The question is which of 8 crystals of space group Cmmm that contain antimony has a mean nearest-neighbour distance of 2.92 Å, within 0.02 Å. The mean nearest-neighbour distance is calculated for one candidate at a time with r2SCAN in VASP. The mean atomic mass is already known for every candidate and is listed below.

<table>
<tr><th>candidate</th><th>mean atomic mass (u)</th></tr>
<tr><td>In4Sb3As</td><td>112.44</td></tr>
<tr><td>Al4Sb3N</td><td>60.90</td></tr>
<tr><td>Al4Sb3As</td><td>68.52</td></tr>
<tr><td>Ga4Sb3As</td><td>89.89</td></tr>
<tr><td>TaBi2SbO8</td><td>70.72</td></tr>
<tr><td>Cu2SnSb</td><td>91.89</td></tr>
<tr><td>CsSbI4</td><td>127.05</td></tr>
<tr><td>Al2In2SbAs2P</td><td>73.27</td></tr>
</table>

The choice of candidates is guided by earlier results for crystals of space group Cmmm that contain antimony, in which a higher mean atomic mass has mostly gone together with a larger mean nearest-neighbour distance.

CsSbI4 was calculated first and gives a mean nearest-neighbour distance of 3.15 Å. The result is too high, so a crystal whose mean atomic mass is lower comes next. That is In4Sb3As (112.44 u), which gives 3.09 Å. A straight line through the last two results puts the target at a mean atomic mass of about 71.05 u. Of the remaining candidates, TaBi2SbO8 comes closest at 70.72 u, and it gives 2.03 Å. The result is too low, so a crystal whose mean atomic mass is higher comes next. That is Cu2SnSb (91.89 u), which gives 2.93 Å. This crystal fits the requirement, so no further candidates need to be checked.